# Log: screening crystals of space group R-3m by band gap

Target: a band gap of 3.941 eV, within 0.200 eV, among 12 crystals of space group R-3m. Calculations are RPBE in Quantum ESPRESSO, one candidate per run. The structures are not relaxed at this level. I took them from a PBE relaxation done beforehand. Known beforehand for all candidates: the mean atomic mass, as follows.

```
candidate,mean atomic mass (u)
ZrSiO4,31
TiNb3N4,48
HfNb3N4,64
ScAlN2,25
Hf3NbN4,86
ScInN2,47
MnCdTe2,106
BaMgC2O6,28
Pb8TeSeS6,129
SnPbTe2,145
MnCdSe2,81
ScGaN2,36
```

From what I have seen before for crystals of space group R-3m, the band gap tends to fall as the mean atomic mass rises. I pick candidates on that basis. Candidate 1 is BaMgC2O6. Result: 4.191 eV. Above target. Next candidate: ScGaN2, mean atomic mass 36 u, which is higher. It gives 1.529 eV. The last two results point, along a straight line, to a mean atomic mass near 29 u. I ran ZrSiO4, whose mean atomic mass is 31 u, and got 3.988 eV. This is within tolerance, so the search ends here after three runs.